ZrCo2Si2 (I4/mmm): adjusting biaxial strain in the (001) plane to reach a given volume per atom

Using GPAW 26.7.0 at the PBEsol level, we searched for the biaxial strain in the (001) plane giving ZrCo2Si2 (I4/mmm) a volume per atom of 12.887 Å³, within 0.030 Å³. The settings open to us are limited to -2, -1, 0, +1 and +2 %.

A first calculation at 0 % yields 13.216 Å³. Because stretching a crystal usually gives it more volume, a result that is too high calls for a move towards -1 %. That run gives 13.048 Å³. From the last two runs, a linear estimate gives roughly -2.0 %. The run at -2 %, the closest available, yields 12.882 Å³. Close enough to 12.887 Å³, so the search is complete.